The volume per atom of LaAgO2 (P-6m2) as a function of biaxial strain in the (0001) plane

The aim was to find the biaxial strain in the (0001) plane at which the volume per atom of LaAgO2 (P-6m2) came to 18.037 Å³, within 0.050 Å³. The runs used PET-OMat-S in UPET 0.3.1. Only a fixed set of settings was available for the simulations: -4.5, -3, -1.5 and 0 %.

The initial run was made at -4.5 % and gave 17.323 Å³. The value so far was too low. Since stretching a crystal usually gives it more volume, the next run used -1.5 %, which gave 18.033 Å³. This matched 18.037 Å³ closely enough, and the search was complete.